Which share of Si replaced by Sn gives Mg2Si (antifluorite) the wanted Debye temperature

We search for the share of Si replaced by Sn that brings the Debye temperature of Mg2Si (antifluorite) to 386.36 K, allowing 10.00 K, using PBE in GPAW. Only the settings 0, 25, 50 and 75 % can be computed, and the search is restricted to them.

The search begins at 0 %, which gives 566.97 K. Run one was made at the edge of the available settings. Its value was too high, which leaves settings on one side only. Setting 50 % comes next and gives 387.12 K. That meets the target of 386.36 K within the tolerance. The search ends after two runs.